For Ti2Fe4SnC (P4/mmm), runs with revTPSS in VASP were used to locate the pressure that gives a lattice parameter c of 5.7033 Å ± 0.0050 Å. The search is restricted to the computed settings, namely 0, 4, 8 and 12 GPa.

At 0 GPa, the initial calculation yields 5.7745 Å. As pressure usually shortens the lattice parameters, and the value obtained so far was too high, the search continued with 8 GPa. The result was 5.7155 Å. Moving further in the same direction, the next run is made at 12 GPa. It gives 5.6892 Å. For this entry no available setting is accepted. The target, 5.7033 Å, falls between the results at 8 GPa and 12 GPa, two neighbouring settings, and neither is within the tolerance. The closest value, 5.7155 Å, comes from 8 GPa. On a straight line between the two results the target corresponds to about 9.9 GPa.